# The electron affinity of films that contain oxygen: a search for a target value

We have 9 films that contain oxygen. We want one with an electron affinity of 5.594 eV, give or take 0.200 eV. Each candidate is calculated in turn, using WC in SIESTA 5.4.2. From earlier calculations, we have the following values of band gap.

```
candidate        crystal structure                     film  band gap (eV)
Mg5ZnO6(100)                     –  13 Å, Mg at the surface          3.411
LiAlO2(001)               P4_12_12                    4.7 Å          3.448
Mg2Cd3O5(110)                    –   9 Å, Mg at the surface          0.947
Zn3CdO4(10-10)                   –  11 Å, Cd at the surface          0.631
LaBO3(010)                       –    8 Å, O at the surface          3.801
La3B3Se2O7(010)                  –   8 Å, Se at the surface          1.644
La4Y2O9(100)                  C2/m                   13.5 Å          1.932
LiCuO2(100)                   C2/m                    5.0 Å          0.246
LaVO4(100)                I4_1/amd                   11.3 Å          2.832
```

For films that contain oxygen, past results show a trend. When the band gap is larger, the electron affinity is mostly smaller. We let this guide the search. We start with La3B3Se2O7(010). The result is 3.314 eV. With the result below the target, the search moved to LiCuO2(100), whose band gap is smaller at 0.246 eV, and obtained 5.838 eV. Draw a straight line through the last two results. It puts the target at a band gap of about 0.381 eV. Of the candidates left, Zn3CdO4(10-10) comes nearest, at 0.631 eV. It gives 4.668 eV. The search is over, and it found no match. Keep in mind what the rule told us. The wanted band gap lies between 0.246 eV and 0.631 eV. Every untried candidate falls outside this range. For reference, LiCuO2(100) gave the closest result, 5.838 eV.